Uniaxial stress of NiWO4 (P2/c) as a function of strain along [001] under uniaxial stress

Which strain along [001] under uniaxial stress gives NiWO4 (P2/c) a uniaxial stress of −3.8 GPa, to within 0.4 GPa? Calculations with PBEsol in GPAW are used to find out. Consider only -1.5, -0.75, +0.75 and +1.5 %, since runs at any other setting are not possible here.

The run at +1.5 % returns 3.6 GPa. With the value too high, the next setting is chosen on the side indicated by the fact that more stretching needs more tensile stress. This is +0.75 %, and the result is 1.8 GPa.

Drawing a straight line through the last two results puts the target near −1.58 %. The closest setting available is −1.5 %. It gives −3.6 GPa. The tolerance is satisfied, and the search is complete.